Candidates: 13 crystals of three elements. Wanted: a minimum direct gap of 2.40 eV, allowing 0.10 eV. Each is calculated in turn with PBEsol in GPAW 26.7.0. These calculations use geometries relaxed earlier with PBE.

Known mean atomic mass for all candidates:

```
candidate         structure  mean atomic mass (u)
CaWO4                I4_1/a                    48
Si2GeO6                C222                    25
MoTe2O9                Cmmm                    41
ZrHfO4                 R-3m                    56
BiSbTe3                  Cc                   143
Sc4InN5                C2/m                    36
Si5GeN8                 I-4                    23
ScHO2                  Pnma                    19
CsHgF3     cubic perovskite                    78
ScInO3                   Cm                    42
PbTiO3                 Amm2                    61
In2SeS               Pmn2_1                    85
AgIO4                 I-42m                    50
```

Earlier results for crystals of three elements show that those with a higher mean atomic mass mostly have a smaller minimum direct gap. Used this to choose the next candidate. Began with Si2GeO6 and got 4.49 eV. Going to a higher mean atomic mass because the value is too high: CsHgF3, mean atomic mass 78 u, result 2.43 eV. This is the crystal sought (target 2.40 eV). Search stopped after two runs.